Finding the biaxial strain in the (0001) plane that gives AlBiO3 (R3m) a set mean nearest-neighbour distance

The task: find the biaxial strain in the (0001) plane that gives AlBiO3 (R3m) a mean nearest-neighbour distance of 1.974 Å, within 0.001 Å. We calculate with PET-OMat-S in UPET 0.3.1. We restrict the search to the settings we can compute, which are -1.5, 0, +1.5 and +3 %.

We begin with 0 %. This gives 1.958 Å. Our current result is too low. Because stretching a crystal usually moves its atoms apart, we choose +3 % next. That run gives 1.974 Å. This meets the target of 1.974 Å. The search ends.